## Al5AsP4 (I-4): setting minimum direct gap by thickness of a film with (100) faces

Target for Al5AsP4 (I-4): minimum direct gap of 0.83 eV, tolerance 0.01 eV. The setting varied is thickness of a film with (100) faces. Calculations use PBEsol in GPAW 26.7.0. Runs are possible only at 4.4, 8.7, 13.1 and 17.4 Å.

The first calculation, at 17.4 Å, returns 0.99 eV. Too high on the first run, which already used an extreme setting. The search can only continue on the opposite side. 13.1 Å gives 0.87 eV. The last step helped but fell short. Going on to 4.4 Å gives 0.43 eV. Target bracketed by 4.4 Å and 13.1 Å. At 8.7 Å, in between, the result is 0.84 eV. This result is close enough to 0.83 eV, and the search ends.